The goal is a crystal with a refractive index of 2.04. A deviation of up to 0.03 is accepted. There are 11 crystals that contain tin to choose from. We calculate them one by one with LDA in VASP. A separate relaxation with r2SCAN gave the crystal structures used here. Earlier calculations give the band gap of each candidate. The table lists these values.

| candidate | band gap (eV) |
|---|---|
| Mg2GeSnP4 (I-4) | 1.40 |
| Hf3SnO8 (Immm) | 2.59 |
| CaSnO3 (R-3) | 3.08 |
| TiSnO3 (P4mm) | 0.88 |
| CaMgSn2O6 (R3) | 2.74 |
| Ti2SnPbO6 (I4mm) | 1.04 |
| Sc2GeSnO7 (Cm) | 3.54 |
| HfSnO4 (Pnc2) | 3.00 |
| Sc2TiSnO7 (Cm) | 4.06 |
| Si2SnO6 (C2) | 3.32 |
| SnO2 (Pbcn) | 1.32 |

For crystals that contain tin, a larger band gap mostly goes with a lower refractive index. The search uses this trend to pick candidates.

First comes SnO2. Its result is 2.13.

This lies above the target. We therefore try Mg2GeSnP4, whose band gap is larger, at 1.40 eV. Its result is 3.11.

The result for Mg2GeSnP4 moved away from the target. This goes against the rule of thumb. So the band gap is not all that counts. The search goes on. Since the result is too high, Sc2TiSnO7 comes next. Its band gap of 4.06 eV is larger. The calculation gives 2.05.

This crystal meets the target of 2.04. No more candidates need testing.